Finding the pressure that gives Rb2SnBr6 (Fm-3m) a chosen change in volume per atom

What pressure gives Rb2SnBr6 (Fm-3m) a change in volume per atom of −14.6 %, within 0.4 %? SevenNet-0+D3(BJ) calculations in SevenNet provide the answer. Calculations are available only at 1, 2, 3 and 4 GPa.

At 2 GPa, the first run gives −9.7 %.

The value is too high. With one run the direction is unknown, so a second is made at 1 GPa, giving −5.9 %.

A straight line through the last two runs reaches the target at about 3.3 GPa. The nearest available setting, 3 GPa, gives −12.5 %.

A linear estimate from the last two runs puts the target near 3.6 GPa. The closest available setting is 4 GPa, which gives −14.7 %.

The search therefore ends, since the result is within the tolerance.

For reference, the runs are listed below in the order they were made.

| pressure (GPa) | change in volume (%) |
|---|---|
| 2 | −9.7 |
| 1 | −5.9 |
| 3 | −12.5 |
| 4 | −14.7 |